The target is a change in volume per atom of −5.10 % for GaCo (CsCl type). A deviation of up to 0.30 % is acceptable. We change the pressure and calculate with CHGNet 0.3.0 in the chgnet package. Keep in mind that only a few settings are available. They are 5, 10, 15 and 20 GPa.

We begin at 15 GPa. The first run gives −6.49 %.

We are too low. A single run cannot show the right direction. The second run, at 10 GPa, gives −4.95 %. That is what we wanted. The target of −5.10 % is reached within the tolerance, and the search ends after two runs.